To find the biaxial strain in the (010) plane that brings the density of GeSb2Te3Se (Cm) to 6.36 g/cm³ (within 0.01 g/cm³), a series of rev-vdW-DF2 calculations was run in VASP 6.6.1. Runs are available only at -3, -2, -1 and 0 %.

First, at 0 %: 6.18 g/cm³. Current result: too low. It is known that stretching a crystal usually lowers its density. That points to -2 %, which gives 6.35 g/cm³. Since this is within tolerance, the search ends after two runs.